## Finding the share of Te replaced by S that gives WTe2 (single layer) the wanted maximum zone-centre vibration frequency

The goal is to find the share of Te replaced by S at which the maximum zone-centre vibration frequency for WTe2 (single layer) comes to 478 cm⁻¹, within 2 cm⁻¹. I ran Stillinger-Weber calculations in LAMMPS 22 Jul 2025 at several settings. Keep in mind that runs are only possible at 0, 33.3, 66.7, 83.3 and 100 %, so the answer has to be one of those settings.

First run: 83.3 %, giving 483 cm⁻¹. That's too high, and from one run there's no telling which way to go, so the second run is at 100 %. It gives 486 cm⁻¹.

A straight-line fit to the last two runs points to about 55 %. The nearest setting is 66.7 %, with a result of 477 cm⁻¹. This one is inside the tolerance, which ends the search.